Question: at which strain along [100] under uniaxial stress does the mean nearest-neighbour distance of Co2NiSi6 (I4/mmm) reach 2.3206 Å, within 0.0004 Å? Calculations with MACE-MPA-0 in MACE 0.3.16 answer it. Runs are possible only at -2, -1, 0, +1 and +2 %.

The first run, at 0 %, gives 2.3195 Å.

The current result is too low. It is known that stretching a crystal usually moves its atoms apart. This points to +1 %, which gives 2.3206 Å.

This lies within the tolerance, so the search ends after two runs.